## Finding the biaxial strain in the (001) plane at which MgF2 (rutile) reaches a target minimum direct gap

Here the biaxial strain in the (001) plane is varied until the minimum direct gap of MgF2 (rutile) comes to 6.804 eV, allowing 0.020 eV either way. Each run is a PW91 calculation in PySCF 2.15.1. The atomic positions and cell shapes were taken from a prior PBE relaxation. Of all the settings one might want, only -1.5, 0, +1.5 and +3 % can actually be computed.

Starting at +1.5 %, the calculation gives 6.651 eV. Too low so far. To see which way the value moves, a second run at +3 % is needed, and it gives 6.543 eV. Fitting a straight line to the last two runs gives roughly -0.6 %. Taking the nearest available setting, 0 %, the result is 6.762 eV. The direction was right, but the step was too short. At -1.5 % the result is 6.874 eV. The neighbouring settings -1.5 % and 0 % give results on either side of 6.804 eV, but both miss the tolerance, and there is nothing in between to try. The better of the two is 0 %, with 6.762 eV. Linear interpolation between them suggests the target would be reached at about -0.6 %.